Tuning the mean nearest-neighbour distance of Al2O3 (R-3c) by thickness of a film with (0001) faces

For Al2O3 (R-3c), the thickness of a film with (0001) faces is varied until the mean nearest-neighbour distance comes within 0.0020 Å of 1.7957 Å, with each setting calculated in VASP at the PBEsol level. No setting other than 6.5, 8.7, 10.8 and 13 Å can be used in a run.

At 13 Å, a value of 1.8170 Å is obtained in the first run. The first run was made at the extreme setting of the range, and the value obtained there was too high. Only settings on one side remain, so 10.8 Å is run next. It gives 1.8083 Å. Moving on in the same direction, a run at 8.7 Å is made, giving 1.7966 Å. With this result inside the tolerance, the search is complete after three runs.

A complete record of the runs is given in the following table, ordered as they were performed.

<table>
<tr><th>thickness (Å)</th><th>mean nearest-neighbour distance (Å)</th></tr>
<tr><td>13</td><td>1.8170</td></tr>
<tr><td>10.8</td><td>1.8083</td></tr>
<tr><td>8.7</td><td>1.7966</td></tr>
</table>